# Adjusting the biaxial strain in the (001) plane to obtain a given density in W3MoO12 (P4)

The aim here is to find the biaxial strain in the (001) plane that gives W3MoO12 (P4) a density of 6.247 g/cm³ within 0.010 g/cm³. All calculations were done with PBE in VASP 6.6.1. Only -3, -2, -1 and 0 % can be used as settings.

At 0 %, the first calculation yields 6.145 g/cm³.

At this point the result was too low. It is known that stretching a crystal usually lowers its density, so the next run used −1 % and gave 6.243 g/cm³. This falls within the tolerance, which ends the search after two runs.